Sought: a crystal, out of 12 films that contain oxygen, whose ionisation energy is within 0.100 eV of 7.787 eV. Method: HSEsol. Program: VASP 6.6.1. One candidate per run. The calculations used structures previously relaxed with PBE.

The candidates and their band gap, taken from earlier calculations:

```
candidate,crystal structure,film,band gap (eV)
SnO2(001),rutile,8.1 Å,1.930
Zr2Sn3O10(110),–,"7 Å, Zr at the surface",3.306
Ba2Sr3O5(001),–,"13 Å, Ba at the surface",2.174
TiSiO4(100),Pmn2_1,8.5 Å,3.743
MgAlGaO4(11-20),R3m,6.3 Å,4.048
CaTi2O5(010),Pmmn,17.6 Å,4.452
MgO(110),rock salt,13.5 Å,3.497
MgHf2O5(010),Cmcm,10.3 Å,5.051
SrO(001),–,"13 Å, Sr at the surface",3.546
ZrGeO4(100),I-4m2,7.7 Å,4.280
YAlO3(11-20),R-3c,10.6 Å,5.498
NaLaO2(110),I4_1/amd,6.8 Å,3.154
```

In earlier results for films that contain oxygen, band gap and ionisation energy mostly rise together, with a larger band gap corresponding to a higher ionisation energy. Candidates are chosen accordingly. First, NaLaO2(110) is calculated, giving 4.631 eV. The value is below the target. The next candidate, MgHf2O5(010), has a larger band gap (5.051 eV) and gives 8.355 eV. Linear estimate from the last two points: target at a band gap of about 4.762 eV. Closest remaining candidate: CaTi2O5(010), at 4.452 eV. Result: 7.838 eV. This crystal satisfies the tolerance for the target value 7.787 eV, which ends the search after three runs.